Finding the strain along [111] under uniaxial stress that gives AlAs (zinc blende) the band gap we want

We run ABINIT with G0W0@PBE on AlAs (zinc blende) and change the strain along [111] under uniaxial stress until the band gap lands on 1.978 eV, within 0.005 eV. We take the crystal structures as relaxed beforehand with PBEsol, and compute everything here on top of them. We can only run calculations at 0, +0.75, +1.5 and +2.25 %, so those are the settings we have to work with.

At 0 %, our first calculation gives 2.067 eV. Starting at an end of the range, we get a value that is too high. That leaves one direction to search in. +0.75 % comes next and gives 2.032 eV. A straight line through our last two results says about +1.91 %. We pick +2.25 %, the setting nearest to it, and get 1.977 eV. This one lands close enough to 1.978 eV, inside the tolerance, and the search ends.